Which biaxial strain in its plane gives BiTeI (single layer) the mean nearest-neighbour distance we want

The question here is at which biaxial strain in its plane the mean nearest-neighbour distance of BiTeI (single layer) reaches 3.1108 Å, within 0.0010 Å. We answer it with PBEsol calculations in GPAW 26.7.0. The available settings are -1, 0, +1 and +2 %, and no others can be run.

The first result, at 0 %, is 3.0953 Å.

We know that stretching a crystal usually moves its atoms apart. With the current value too low, that points toward +2 %, which comes out at 3.1105 Å.

The target of 3.1108 Å is met within the tolerance, and the search ends here.